**Biaxial strain in the (0001) plane required for a target mean nearest-neighbour distance in ScAlBi2O6 (R3)**

This section determines the biaxial strain in the (0001) plane for which ScAlBi2O6 (R3) has a mean nearest-neighbour distance of 2.0197 Å, with a tolerance of 0.0010 Å. The calculations were done with VASP 6.6.1 at the SCAN level. Runs are limited to 0, +1, +2 and +3 %.

Run 1 at 0 % gives 2.0128 Å. The current result is too low. Since stretching a crystal usually moves its atoms apart, the next run uses +2 %, on the side this indicates. It gives 2.0261 Å.

The linear estimate is +1.0 %. The next run is therefore at +1 %, and it gives 2.0196 Å. The deviation from the target is within the tolerance, which ends the search.

A complete list of the runs, in order of execution, follows.

| strain (%) | mean nearest-neighbour distance (Å) |
|---|---|
| 0 | 2.0128 |
| 2 | 2.0261 |
| 1 | 2.0196 |